The lattice parameter a of Si2CO6 (C222) as a function of pressure

At which pressure does the lattice parameter a of Si2CO6 (C222) reach 4.82 Å, within 0.01 Å? Calculations with MACE-MPA-0+D3(BJ) in MACE are used to answer this. Calculations are available at 0, 2.5, 5 and 7.5 GPa and at no other settings.

A first calculation is made at 0 GPa and returns 4.89 Å.

The value so far is too high. Since pressure usually shortens the lattice parameters, the next setting is 5 GPa, which gives 4.83 Å.

Here the result agrees with the target of 4.82 Å to within the tolerance, and the search closes after two runs.